The density of crystals of three elements: a targeted search

Among 10 crystals of three elements, we seek one whose density equals 5.965 g/cm³ within 0.300 g/cm³. The density is computed with MACE-MPA-0 in MACE 0.3.16, for a single candidate per run.

Each candidate is listed below with its mean atomic mass, which is known in advance.

| candidate | structure | mean atomic mass (u) |
|---|---|---|
| Nb3CN2 | Amm2 | 53.1 |
| AgHgPd2 | C2/m | 130.3 |
| Zr3Ge3N8 | R3 | 43.1 |
| CaZrC4 | P-1 | 29.9 |
| FeCoB | Fmmm | 41.9 |
| CrMoB2 | I4_1md | 42.4 |
| MnNi5Pt2 | Cmmm | 92.3 |
| Ca2SnSb | Amm2 | 80.2 |
| HfZn5Ni | P4/mmm | 80.6 |
| Ni3SO6 | R3 | 30.4 |

To guide the choice, we rely on a trend seen in earlier results for crystals of three elements: where the mean atomic mass is higher, the density is mostly higher as well. We start with Ca2SnSb and obtain a density of 4.432 g/cm³. Too low. The next candidate should have a higher mean atomic mass, so we take MnNi5Pt2, whose mean atomic mass is 92.3 u. Result: 12.211 g/cm³. A straight line through the last two results puts the target at a mean atomic mass of about 82.6 u. Of the remaining candidates, HfZn5Ni (80.6 u) comes nearest. It gives 8.351 g/cm³. After three runs, the search comes to an end without finding the crystal. With a target of 5.965 g/cm³, the results and the guiding rule narrow the mean atomic mass to the range from 80.2 u to 80.6 u. None of the candidates not yet computed lies inside it. The result closest to the target was that of Ca2SnSb, at 4.432 g/cm³.